### Locating a crystal with a chosen mean nearest-neighbour distance among crystals of space group R3m

We searched 13 crystals of space group R3m for a mean nearest-neighbour distance of 2.493 Å (within 0.030 Å). The mean nearest-neighbour distance of each candidate was computed in turn with r2SCAN in the unnamed code. We start from the mean atomic mass, known in advance for all candidates:

| candidate | mean atomic mass (u) |
|---|---|
| Al7Sb2As2P3 | 48.23 |
| KNaNb2O6 | 34.39 |
| In5As3N2 | 82.69 |
| Al3GaCd4As4S4 | 64.26 |
| Sc2Al2SnC2 | 40.94 |
| Ga3In2N5 | 50.88 |
| In2AsP | 83.88 |
| HfVSiC | 67.38 |
| Y2ScGaN4 | 43.56 |
| Be2Pb2AsP3 | 75.03 |
| Sr2ZnPt | 108.93 |
| AlIn4Sb5 | 109.51 |
| Al4In3As4P3 | 60.36 |

For crystals of space group R3m, earlier results indicate that the mean nearest-neighbour distance is mostly larger where the mean atomic mass is higher. We rely on this when choosing candidates. The search starts with Sc2Al2SnC2, which gives 2.209 Å. The result falls short of the target, which points to a higher mean atomic mass. We therefore take HfVSiC (67.38 u) and obtain 2.251 Å. The value lies below the target, so we move to In2AsP, whose higher mean atomic mass of 83.88 u should help. It gives 2.581 Å. The last two results, joined by a straight line, suggest a mean atomic mass of about 79.48 u. Among the remaining crystals, In5As3N2 with 82.69 u is closest. Its result is 2.361 Å. At this point the search ends without a match. Going by the results so far and the rule that guided the search, the crystal we are looking for should have a mean atomic mass between 82.69 u and 83.88 u, yet none of the untried candidates falls in that range. The closest we came was In2AsP, with 2.581 Å.